Matching a set maximum zone-centre phonon frequency without LO shift within a group of crystals of three elements

Calculations with PBEsol in the unnamed code search 14 crystals of three elements for a maximum zone-centre phonon frequency without LO shift of 427.62 cm⁻¹, within 20.00 cm⁻¹. One candidate is calculated at a time. The following table shows the bulk modulus for each candidate, taken from earlier calculations.

```
candidate     structure  bulk modulus (GPa)
Sr3InO            Pm-3m               42.20
Ti3NbSi4           Pmm2              154.67
AlInAu6          P4/mmm              149.51
Al3AsN2           I-4m2              135.11
MgCdGe     half-Heusler               54.27
WSiC2               R3m              233.41
Ti4C3N            Pm-3m              278.14
Sc2ZrN3           P-3m1              230.56
Ca3InO            Pm-3m               53.05
LuWO4              Cmmm              201.24
Y3InN             Pm-3m               94.34
VSiC2               R3m              212.46
TaNi2Si2         I4/mmm              218.03
GaIn6Sb7             R3               43.89
```

Earlier results for crystals of three elements show that those with a higher bulk modulus mostly have a higher maximum zone-centre phonon frequency without LO shift. This trend guided the choice of candidates. The search starts with Ti4C3N. The result is 604.10 cm⁻¹. The value is too high. The search moves to a lower bulk modulus. VSiC2, with 212.46 GPa, gives 770.27 cm⁻¹. For VSiC2, the value went the wrong way. So the bulk modulus alone does not decide the result. The search goes on. Since the value is too high, we pick Y3InN, whose bulk modulus is lower at 94.34 GPa. The calculation gives 418.04 cm⁻¹. The crystal meets the condition. The search took three runs.